Which crystal has a density of states near the Fermi level of 0.74 states/eV per atom, within 0.01 states/eV per atom? There are 11 crystals of space group Pmmm that contain silicon to choose from. We calculate the density of states near the Fermi level for one at a time, with LDA in Quantum ESPRESSO. Each candidate comes with a known mean atomic mass, shown in the table.

| candidate | mean atomic mass (u) |
|---|---|
| VMoSi2 | 51 |
| TaVSi2 | 72 |
| VWSi2 | 73 |
| ZrHfSi2 | 81 |
| ZrNbSi2 | 60 |
| HfTaSi2 | 104 |
| TaNbSi2 | 83 |
| ZrVSi2 | 50 |
| HfVSi2 | 71 |
| ZrWSi2 | 83 |
| TiVSi2 | 39 |

What do earlier results tell us? For crystals of space group Pmmm that contain silicon, the density of states near the Fermi level is mostly lower when the mean atomic mass is higher. We pick candidates with this in mind. Start with ZrHfSi2. Its density of states near the Fermi level is 0.43 states/eV per atom. Too low. We move to a lower mean atomic mass and choose ZrVSi2 (50 u). This gives 0.73 states/eV per atom. This crystal meets the target of 0.74 states/eV per atom. We stop after two runs.